Among 15 crystals of space group P4/mmm, which one has a mean nearest-neighbour distance close to 2.42 Å? We accept anything within 0.03 Å. Each run is a PBEsol calculation in the unnamed code.

The mean atomic mass is available for all candidates. Here are the values:

```
candidate   mean atomic mass (u)
La3Ti2RuO9                 50.50
TiNbAl5Mo                  46.45
Pt3Ru                     171.58
TiNbAl5W                   57.44
Sc3AlN4                    27.23
TaAlC2                     57.99
Mg2AgPd                    65.72
LaSc2S4I                   60.50
GaInP2                     61.62
Mn4FeCo3                   56.55
Ta3Al5                     84.72
ScHfAg2                   109.80
MgZnO2                     30.42
NiPt2Sn                   141.89
La6MgIn                   121.57
```

Earlier results give us a hint for crystals of space group P4/mmm. Those with a higher mean atomic mass mostly have a larger mean nearest-neighbour distance as well. We let this guide the choice.

We start with ScHfAg2. The result is 2.91 Å. That is too high. So we want a crystal whose mean atomic mass is lower. We take Mn4FeCo3, with a mean atomic mass of 56.55 u. It gives 2.42 Å. This meets 2.42 Å within the tolerance. So the search has found its crystal.